# Searching crystals of two elements for a given Debye temperature

Let's find a crystal among 13 crystals of two elements whose Debye temperature is 156 K, within 10 K. We run UPET 0.3.1 with PET-OMAD-S on one candidate at a time.

We start from what earlier calculations tell us about the mean nearest-neighbour distance of each candidate:

| candidate | structure | mean nearest-neighbour distance (Å) |
|---|---|---|
| PtW | Pmma | 2.731 |
| Bi4Se3 | R-3m | 2.954 |
| CdTe | zinc blende | 2.813 |
| BiSe3 | P4/mmm | 2.721 |
| KCl | rock salt | 3.121 |
| CuW | P4/nmm | 2.567 |
| Al3Ru2 | I4/mmm | 2.535 |
| Al3Sn | P6_3/mmc | 2.907 |
| CaGe | Cmcm | 2.824 |
| NbGa3 | I4/mmm | 2.668 |
| W6C5 | C2/m | 2.142 |
| Nb3Al5 | Pmmm | 2.729 |
| CaPd2 | cubic Laves | 2.844 |

To choose the next candidate, we lean on earlier results for crystals of two elements, which show that those with a larger mean nearest-neighbour distance mostly have a lower Debye temperature.

Starting with W6C5, the Debye temperature is 510 K. The result exceeds the target. The next choice, PtW, has a larger mean nearest-neighbour distance of 2.731 Å and gives 357 K. Too high. Bi4Se3, whose mean nearest-neighbour distance is 2.954 Å, is larger in mean nearest-neighbour distance and gives 150 K. That settles it: this is the crystal we were looking for, found after three runs.